Among 13 crystals that contain magnesium, we look for one that reaches a minimum direct gap of 1.524 eV, within 0.100 eV, calculating each candidate with revTPSS in VASP 6.6.1. A relaxation with r2SCAN precedes these calculations and supplies the structures. The table below lists the mean atomic mass of each candidate, which is already known:

| candidate | structure | mean atomic mass (u) |
|---|---|---|
| MgCdSeS | Pmm2 | 62 |
| Mg3SnPb2Se6 | C2/m | 90 |
| BaMg2P2 | I4/mmm | 50 |
| Mg5ZnO6 | P2/m | 24 |
| MgZnO2 | R3m | 30 |
| Mg5CdO6 | P4/mmm | 27 |
| MgTi2O5 | Cmcm | 25 |
| MgZn3Cd4O8 | Pm | 50 |
| BaMg2As2 | I4/mmm | 67 |
| MgZn2CdO4 | Amm2 | 41 |
| MgZn3O4 | Cmmm | 36 |
| MgCdC2S6 | R-3 | 35 |
| MgZnCd2O4 | P3m1 | 47 |

The choice follows a trend from earlier results for crystals that contain magnesium: those with a higher mean atomic mass mostly have a smaller minimum direct gap.

1. A first calculation for Mg5CdO6 yields 3.020 eV.
2. The result lies above the target. We therefore turn to MgZn3Cd4O8, whose mean atomic mass of 50 u is higher, and obtain 0.245 eV.
3. A straight line through the last two results puts the target at a mean atomic mass of about 39 u. Among the crystals left, MgZn2CdO4 comes nearest with 41 u, and it gives 0.696 eV.
4. A lower mean atomic mass should raise the value, so we try MgZnO2 (30 u) and find 1.632 eV.
5. Joining the last two results by a straight line, we expect the target at a mean atomic mass of about 31 u. MgCdC2S6, at 35 u, lies nearest and gives 1.478 eV.

That matches the target of 1.524 eV, and the search stops after five runs.